A search of films with (11-20) faces for a prescribed ionisation energy

The question is which of 10 films with (11-20) faces has an ionisation energy of 5.55 eV, within 0.06 eV. The ionisation energy is calculated for one candidate at a time with HSE06@PBE in GPAW 26.7.0. All calculations use structures relaxed beforehand with r2SCAN. From earlier calculations, the band gap of the candidates is as follows.

| candidate | crystal structure | film | band gap (eV) |
|---|---|---|---|
| MgGeN2(11-20) | R3m | 6.4 Å | 2.2 |
| Zn2CdSeS2(11-20) | P3m1 | 3.9 Å | 3.5 |
| CsGeCl3(11-20) | R3m | 7.7 Å | 4.1 |
| Ga3AlAs4(11-20) | P3m1 | 8.0 Å | 2.1 |
| AlGa2As3(11-20) | P3m1 | 6.0 Å | 0.9 |
| CdZnS2(11-20) | P3m1 | 3.9 Å | 3.7 |
| LiNbO3(11-20) | R3c | 7.7 Å | 4.8 |
| MgCd2Te2Se(11-20) | P3m1 | 4.5 Å | 3.0 |
| Zn2BeSeS2(11-20) | P3m1 | 7.5 Å | 3.7 |
| BaNa2S2(11-20) | P-3m1 | 9.1 Å | 3.4 |

Among films with (11-20) faces, a larger band gap has mostly gone with a higher ionisation energy in earlier results, and the choice is made accordingly. The first candidate is LiNbO3(11-20), whose ionisation energy comes out as 8.33 eV. Being above the target, the result points to a crystal with a smaller band gap. For AlGa2As3(11-20), with 0.9 eV, the calculation gives 5.55 eV. This is the crystal that was looked for, and the search stops here.